The question here is at which pressure the minimum direct gap of KBr (rock salt) reaches 4.51 eV, within 0.03 eV. Calculations with PBE+D3 in CP2K are used to answer it. Runs are possible at 0, 1, 2 and 3 GPa and at no other setting.

Starting at 0 GPa, the calculation gives 4.25 eV. The starting setting sat at the edge of what is available, and the value it produced is too low. That leaves only settings on one side. Running 2 GPa next gives 4.57 eV. The results at 0 GPa and 2 GPa bracket the target. A run at 1 GPa, between them, gives 4.42 eV. The target of 4.51 eV falls between the results of neighbouring settings 1 GPa and 2 GPa. Neither of these is within the tolerance, and there is no setting in between, so the search stops here. The closer of the two is 2 GPa, with 4.57 eV. On a straight line between the two results, 4.51 eV would be reached at about 1.6 GPa.